### Search over pressure for the lattice parameter c of Zr2TiPb3O9 (Amm2)

Which pressure brings the lattice parameter c of Zr2TiPb3O9 (Amm2) to 5.9876 Å, within 0.0070 Å? PBE calculations in the unnamed plane-wave code are made at several settings to find out. Runs are available only at 0, 2, 4 and 6 GPa.

The first run, at 6 GPa, gives 5.8475 Å. So far the value was too low. The next setting, 2 GPa, lies on the side indicated by the fact that pressure usually shortens the lattice parameters. Its result was 5.9321 Å.

A linear estimate points to roughly −0.6 GPa, so the next run is at the nearest setting, 0 GPa. It gives 5.9875 Å. The value is close enough to the target, so no further run is needed. The search took three runs.

Below, each run appears in the order in which it was made.

| pressure (GPa) | c (Å) |
|---|---|
| 6 | 5.8475 |
| 2 | 5.9321 |
| 0 | 5.9875 |